**Biaxial strain in the (001) plane as a control on the volume per atom of ZrHfCo4Si4 (C2/m)**

For ZrHfCo4Si4 (C2/m), the goal is a volume per atom of 13.142 Å³ within 0.020 Å³, and the biaxial strain in the (001) plane that gives it is sought through PBE calculations in SIESTA. Runs are possible at -2.4, -1.6, -0.8 and 0 % only, so the answer has to be one of these settings.

With the setting at 0 %, the first result is 13.535 Å³. With the value too high, the choice of the next setting follows from the fact that stretching a crystal usually gives it more volume. It is -1.6 %, with a result of 13.269 Å³. Linear estimation from the last two runs gives about -2.36 %. At -2.4 %, the closest setting available, the result is 13.144 Å³. That result lies close enough to 13.142 Å³, so no further run is needed.

All runs described above are listed below in the order in which they were made.

| strain (%) | volume per atom (Å³) |
|---|---|
| 0 | 13.535 |
| -1.6 | 13.269 |
| -2.4 | 13.144 |